### Setting the mean nearest-neighbour distance of NbSiC2 (P6_3mc) through the pressure

The aim is to find the pressure at which NbSiC2 (P6_3mc) has a mean nearest-neighbour distance of 1.90 Å, to within 0.01 Å. Calculations use PBEsol in the unnamed plane-wave code. The choice of setting is limited to 0, 5, 10 and 20 GPa.

First run: 0 GPa, giving 1.95 Å. The value so far is too high. Since pressure usually brings the atoms closer together, the next setting is 5 GPa. It gives 1.94 Å. Drawing a straight line through the last two results gives about 25.0 GPa. At 20 GPa, the nearest setting, the result is 1.90 Å. The value 1.90 Å at 20 GPa meets the target of 1.90 Å. This took three runs.